At which biaxial strain in the (001) plane does the volume per atom of YSc2InN4 (P4mm) reach 12.212 Å³, within 0.010 Å³? Calculations with PBEsol in VASP should answer this. The choice is limited to -2.25, -1.5, -0.75 and 0 %. Settings in between can't be run.

The search begins at 0 %, with a result of 12.404 Å³. We are too high at the moment. Since stretching a crystal usually gives it more volume, -0.75 % is the sensible next step. It comes out at 12.300 Å³. The linear estimate from the last two runs is about -1.38 %. The closest available setting is -1.5 %, and it gives 12.208 Å³. That is within the tolerance, so the search stops here.